At which strain along [0001] under uniaxial stress does the minimum direct gap of ScInN2 (R-3m) reach 2.18 eV, within 0.02 eV? We answer this with a series of optB88-vdW calculations in VASP 6.6.1. Before these calculations, the structures had been relaxed with PBE. Runs were possible at -1.5, 0, +1.5 and +3 % and at no other settings, which limits the question to these points.

Starting at 0 %, the calculation returns 2.33 eV. The value is too high. Because one run cannot indicate the direction, a second one at +3 % is needed, and it gives 1.99 eV. A linear estimate from the last two runs points to about +1.3 %, so we run at +1.5 %, the closest available setting, and obtain 2.18 eV. That is close enough to the target of 2.18 eV, and the search is complete after three runs.

All of these runs are collected in the following table in the order in which they were carried out.

| strain (%) | minimum direct gap (eV) |
|---|---|
| 0 | 2.33 |
| 3 | 1.99 |
| 1.5 | 2.18 |